This part of the data set records a search for the pressure that brings the density of Si3Ge4Pb2C (R3m) to 6.22 g/cm³, to within 0.02 g/cm³, using calculations with PBEsol in SIESTA. Because runs are possible only at 0, 1.5, 3 and 4.5 GPa, any setting outside this list lies beyond what the data set can address.

The first run, at 3 GPa, gives 6.09 g/cm³.

The result up to here was too low. Given that pressure raises the density, the appropriate next setting was 4.5 GPa, and it gave 6.21 g/cm³. That result lies close enough to the target of 6.22 g/cm³, and no further runs were needed.